**Identification of a crystal with a specified density among crystals that contain tin**

This search concerns 9 crystals that contain tin, of which one with a density within 0.200 g/cm³ of 9.665 g/cm³ is to be found. Each candidate is evaluated separately in MACE with MACE-MPA-0. The mean atomic mass of each candidate is already known and is listed below.

| candidate | mean atomic mass (u) |
|---|---|
| HfCd2SnO6 (I4/m) | 61.8 |
| Ni3Au3Sn2 (Pm) | 125.6 |
| SiGe2SnO8 (P-1) | 35.0 |
| Cu4SiSnO8 (I-4) | 37.8 |
| Ca2NbSnO6 (I4/m) | 38.8 |
| ZrSn2 (Cmcm) | 109.5 |
| Si5GeSnC5 (Cm) | 32.7 |
| AuPdSn6Bi2 (C2) | 143.4 |
| Si7Ge2Sn7 (P3m1) | 73.3 |

Earlier results for crystals that contain tin show that those with a higher mean atomic mass mostly have a higher density. This is used to guide the choice of candidates.

The search begins with Si5GeSnC5, giving 4.150 g/cm³. As the last result is too low, Ni3Au3Sn2, with a higher mean atomic mass (125.6 u), was calculated next and gave 12.832 g/cm³. To bring the value down, the search moved to a lower mean atomic mass: Si7Ge2Sn7, with 73.3 u, gave 4.519 g/cm³. A linear estimate from the last two points places the target near a mean atomic mass of 105.7 u. The closest remaining candidate is ZrSn2, at 109.5 u, which yielded 7.880 g/cm³. The range from 109.5 u to 125.6 u is indicated for the mean atomic mass of the wanted crystal by the results so far and by the rule used to guide the search. No untried candidate is found in that range, so the search is closed without a result. The closest value obtained was that of ZrSn2, 7.880 g/cm³.